## Searching crystals of space group R3 for a target formation energy

Among 13 crystals of space group R3, we look for one with a formation energy of −2.333 eV/atom within 0.100 eV/atom, calculating the formation energy with PBE in GPAW for one candidate at a time.

For each candidate, the volume per atom is already known from earlier calculations:

| candidate | volume per atom (Å³) |
|---|---|
| Ti3AlO6 | 10.201 |
| Si4GeSn3 | 23.482 |
| MgZnSn2O6 | 11.750 |
| LaYScAlO6 | 12.047 |
| Cu3PO4F3 | 15.108 |
| Ni4Si3Ge | 11.999 |
| Li2TaNbS6 | 19.515 |
| YTi3O6 | 11.553 |
| ZnCdGe2O6 | 11.106 |
| Fe4Si3Sn | 12.585 |
| LaScBi2O6 | 16.011 |
| Mg2SiSnO6 | 10.315 |
| SiGe4Sn3 | 25.104 |

For crystals of space group R3, earlier results link a larger volume per atom to a mostly higher formation energy, and the search relies on this link.

Our first calculation, for Fe4Si3Sn, gives a formation energy of −0.203 eV/atom. This is too high, so we turn to a crystal with a smaller volume per atom: Ti3AlO6, with 10.201 Å³, which gives −2.819 eV/atom. A straight line through the last two results puts the target at a volume per atom of about 10.644 Å³. Of the remaining candidates, Mg2SiSnO6 comes closest, with 10.315 Å³, and gives −2.330 eV/atom. This crystal is the one the search looks for, so it ends here.